Dependence of the strain normal to the plane of NbAs (I4_1md) on biaxial strain in the (110) plane

Calculations with vdW-DF3-opt2, performed in Quantum ESPRESSO, are used to determine the biaxial strain in the (110) plane at which NbAs (I4_1md) attains a strain normal to the plane of 0.473 %, within 0.080 %. Results may be obtained at -2, -1, +1 and +2 %, but not at intermediate or other settings.

A first calculation at -2 % gives a value of 0.871 %. At this stage the result was too high. It is known that a crystal that is stretched in a plane usually gets thinner across it. Accordingly, the search moved to -1 %, where the calculated value was 0.428 %.

As this is within the tolerance of the target value, no further runs were made. The search required two runs. An interpolation between the runs gives about -1.10 % for exactly 0.473 %.